### Which of the crystals that contain copper meets the Fermi velocity requirement

The task is to find which of 11 crystals that contain copper has a Fermi velocity of 11.0 ×10⁵ m/s, within 0.3 ×10⁵ m/s. We calculate the Fermi velocity one candidate at a time with PBEsol in VASP 6.6.1. We already know the mean nearest-neighbour distance of each candidate from earlier calculations, listed here.

```
candidate	mean nearest-neighbour distance (Å)
In2Cu (CdI2 type)	2.69
HfInCu2 (Heusler)	2.73
CuBiS2 (P3m1)	2.38
AlCuAgPt (Pmmm)	2.64
Cu2AuSn (Heusler)	2.72
Co2NiCu (P-6m2)	2.44
CuPt2 (I4/mmm)	2.63
ZnFeCuMo (P4mm)	2.56
Cu2AsBr (P3m1)	2.32
InCu2Ag (P-3m1)	2.68
CuMo (P4/mmm)	2.56
```

Earlier results show a trend within crystals that contain copper. A larger mean nearest-neighbour distance mostly comes with a higher Fermi velocity, which points to the next candidate.

The first candidate is CuBiS2, with a Fermi velocity of 3.9 ×10⁵ m/s. Below target. Next comes Cu2AuSn, with a larger mean nearest-neighbour distance (2.72 Å), and the result is 11.0 ×10⁵ m/s. That value meets the target, which identifies this crystal and ends the search.